The aim is a band gap of 3.683 eV (tolerance 0.006 eV) for ZnCO3 (R-3c), to be reached by adjusting the pressure. All runs are carried out with VASP 6.6.1 at the PBEsol level. Runs are limited to the following settings: 0, 2.5, 5 and 10 GPa.

A first calculation is made at 2.5 GPa, with the result 3.649 eV.

As the result is too low and a single run does not indicate the direction, a second calculation is performed at 10 GPa, yielding 3.720 eV.

A linear estimate from the last two results places the target near 6.1 GPa. The closest setting available is 5 GPa, which yields 3.680 eV.

With this result inside the tolerance, the search is complete after three runs.